# Worked exercise: setting the mean nearest-neighbour distance of AuBr (single layer) through the biaxial strain in its plane

For AuBr (single layer), the question was which biaxial strain in its plane would bring the mean nearest-neighbour distance to 2.488 Å, within 0.001 Å. Runs with PBE in Quantum ESPRESSO 7.5 were made to settle it. Runs could be carried out only at -1, 0, +1 and +2 %, so the search was restricted to these settings.

We began at +1 % and obtained 2.483 Å.
As the first value was too low and its trend unknown, a second run was made at -1 %, which gave 2.493 Å.
According to a straight line through the two latest points, the target lay near 0.0 %. A run at 0 %, as close to this as possible, gave 2.488 Å.
With the result inside the tolerance around the target of 2.488 Å, the search finished after three runs.